Finding the biaxial strain in the (001) plane at which InCo2Ni (I4/mmm) has the desired density

At what biaxial strain in the (001) plane does the density of InCo2Ni (I4/mmm) reach 9.222 g/cm³, within 0.008 g/cm³? This is determined by calculations with PET-OMat-S in UPET 0.3.1. Only the settings -1.2, 0, +1.2 and +2.4 % are available for runs.

The initial run at -1.2 % gives a value of 9.279 g/cm³. The value obtained is too high. Physically, stretching a crystal usually lowers its density. The search accordingly proceeds to 0 %, with a result of 9.220 g/cm³. This value meets the tolerance, and no further runs are needed.